**A screen of crystals of four elements for a chosen minimum direct gap**

The aim was to identify which of 11 crystals of four elements had a minimum direct gap of 2.14 eV within 0.10 eV. Candidates were calculated one after the other with B3LYP in VASP 6.6.1. The crystal structures had been relaxed with r2SCAN before these calculations. For all candidates, the mean atomic mass was available beforehand and is listed below.

```
candidate              mean atomic mass (u)
Cd3TeSeS (Imm2)                          96
CaTiMoO6 (P312)                          31
ZnInSbTe (R3m)                          107
AlGaIn2O6 (Cm)                           42
ScGe3H3O6 (R3m)                          28
SrHf2PbO6 (P4/mmm)                       75
Sc2AlGaO6 (Cm)                           28
CuAgSb2S4 (Pmn2_1)                       68
Ba3Sr5Ti8O24 (P4/mmm)                    40
TaNbAl2O8 (C2)                           38
Ba2HfTiO6 (Pmm2)                         60
```

Among crystals of four elements, a higher mean atomic mass had mostly gone with a smaller minimum direct gap in earlier results, and this was used to select the next candidate.

For AlGaIn2O6, calculated first, the minimum direct gap came out as 3.53 eV. To lower the result, we selected CuAgSb2S4, whose mean atomic mass of 68 u was higher, and obtained 2.09 eV. This crystal was therefore identified as the one sought, and the search ended after two runs.